### Matching a target effective electron mass within a set of crystals of space group Pmmm

Among 13 crystals of space group Pmmm, the goal is an effective electron mass of 0.27 mₑ, within 0.02 mₑ. Candidates are calculated individually with PBEsol using Quantum ESPRESSO. The table below lists the band gap of each candidate, as known from earlier calculations.

```
candidate    band gap (eV)
KAlAgF5                3.1
Si3GeO8                3.9
Sc2AlInN4              0.8
Sc2AlGaN4              0.5
Si2SnPbO8              0.8
Sr4ZrTi3O12            2.0
CsGeI2Br               1.4
KNaTaNbO6              1.9
BaSrHfTiO6             2.4
BaMgZrHfO6             2.0
ZrHf2SnO8              2.4
Zr2SiGeO8              1.4
TiSi2SnO8              1.4
```

For crystals of space group Pmmm, earlier results show that those with a larger band gap mostly have a larger effective electron mass. That helps decide which candidate to try next. Starting with Si3GeO8, the calculated effective electron mass is 0.43 mₑ. The value is above the target. A crystal with a smaller band gap is needed, so I took KAlAgF5 (band gap of 3.1 eV), and it gives 0.65 mₑ. With KAlAgF5 the value went the wrong way, contrary to the expected trend. The band gap clearly does not determine everything. Since the result is too high, I moved to a crystal with a smaller band gap, namely Zr2SiGeO8 (1.4 eV), which gives 0.38 mₑ. That is too high, so the next candidate should have a smaller band gap: Sc2AlInN4, with 0.8 eV. It gives 0.27 mₑ. That is within tolerance, so this crystal is the answer to the search.